The task is to find which of 13 crystals that contain cobalt has a transverse speed of sound of 2.795 km/s, within 0.080 km/s. We calculate the transverse speed of sound for one candidate at a time with MACE-MPA-0 in MACE. The table below lists the mean atomic mass of each candidate, which is already known.

| candidate | mean atomic mass (u) |
|---|---|
| CoPt2Si6 (Immm) | 68.62 |
| Mn2GaCo4Si (R-3m) | 55.43 |
| Co2P (antifluorite) | 49.61 |
| CoNiCu (P3m1) | 60.39 |
| Ta2Co7Mo4 (R3m) | 89.09 |
| Al8Co4Ni2PtRh (I4/mmm) | 54.19 |
| CoPt (C2/m) | 127.01 |
| MnFeCoNi2 (Pm) | 57.42 |
| TiCoCu2 (Pmmm) | 58.47 |
| Zn5CoO6 (Cm) | 40.15 |
| Ta5Co11 (P4mm) | 97.06 |
| CoWGe (P3_112) | 105.13 |
| La7Co3 (P6_3mc) | 114.92 |

Among crystals that contain cobalt, a higher mean atomic mass mostly goes with a lower transverse speed of sound, according to earlier results. That helps us decide which candidate to try.

For Ta5Co11, the first crystal we try, the result is 2.488 km/s. The value is below the target, so we go to a lower mean atomic mass. Ta2Co7Mo4, with 89.09 u, gives 2.790 km/s. This crystal meets the target of 2.795 km/s within the tolerance, so we stop after two runs.